Locating the share of P replaced by As that yields a desired band gap for Ga2InP3 (Cm)

Using SIESTA with LDA, we search for the share of P replaced by As that brings the band gap of Ga2InP3 (Cm) to 0.14 eV within 0.06 eV. Calculations are available only at 0, 16.7, 50, 83.3 and 100 %.

A first calculation at 0 % returns 1.13 eV.

The opening run at the edge of the range produced a value that is too high. With one side excluded, the search continues at 16.7 %, which yields 0.89 eV.

From a straight line through the last two runs, the target lies near 69 %. Running at the nearest setting, 83.3 %, yields 0.15 eV.

The search is complete after three runs, since this value matches the target within the tolerance.